The question is at which thickness of a film with (111) faces the mean nearest-neighbour distance of Cu (fcc) reaches 2.5126 Å, within 0.0004 Å. We answer it with PBEsol calculations in VASP 6.6.1. The settings we can actually compute are 6.2, 8.2, 10.3 and 12.3 Å, and no others.

Run one, at 10.3 Å: 2.5115 Å.

The value falls short, but one run gives no direction. At 6.2 Å we get 2.4975 Å.

The last step moved away from the target. At 12.3 Å, on the opposite side, we get 2.5125 Å.

This is close enough to 2.5126 Å, within the tolerance. The search ends after three runs.

For reference, the table collects all runs from above in the order they were carried out.

| thickness (Å) | mean nearest-neighbour distance (Å) |
|---|---|
| 10.3 | 2.5115 |
| 6.2 | 2.4975 |
| 12.3 | 2.5125 |